Dependence of the mean nearest-neighbour distance of Ba2YCu3O8 (P4/mmm) on pressure

The search determines the pressure at which the mean nearest-neighbour distance of Ba2YCu3O8 (P4/mmm) reaches 2.0869 Å to within 0.0020 Å, using PBEsol calculations in VASP 6.6.1. The computed data cover only the settings 0, 2, 4 and 8 GPa.

The first run, at 0 GPa, gives 2.0954 Å. The result is too high, and because pressure usually brings the atoms closer together, the correction points toward 2 GPa. The run there gives 2.0864 Å. This is within the tolerance of the target, and the search ends. Interpolation between the runs places the exact value of 2.0869 Å at about 1.89 GPa.